To find which of 13 crystals with the wurtzite structure reaches a band gap of 0.793 eV within 0.080 eV, candidates are calculated in turn with PW91 in FLEUR. Before these calculations, all structures were relaxed with PBE. Each candidate's mean atomic mass, which is already available, is given in the table below.

| candidate | mean atomic mass (u) |
|---|---|
| InP | 72.90 |
| CdSe | 95.69 |
| BP | 20.89 |
| GaP | 50.35 |
| WP | 107.41 |
| InAs | 94.87 |
| NbAs | 83.91 |
| SnC | 65.36 |
| MgTe | 75.95 |
| WC | 97.93 |
| ZnS | 48.72 |
| AlP | 28.98 |
| InSb | 118.29 |

In earlier results for crystals with the wurtzite structure, candidates with a higher mean atomic mass have mostly had a smaller band gap. This is used here to narrow the choice.

The first candidate is ZnS, and its band gap comes out as 2.044 eV. As the result exceeds the target, we turn to a crystal with a higher mean atomic mass, namely CdSe (95.69 u), which yields 0.494 eV. A straight line through the last two results puts the target at a mean atomic mass of about 86.63 u. Of the candidates left, NbAs (83.91 u) comes nearest, and it gave 0.000 eV. The calculation for NbAs did not follow the rule of thumb, as its result lies further from the target. The mean atomic mass is thus only a rough guide, and the search proceeds. To raise the value toward the target, we move to a lower mean atomic mass with SnC, whose mean atomic mass is 65.36 u. Its result is 0.778 eV. The result falls within the tolerance, so this crystal is the one sought, found after four runs.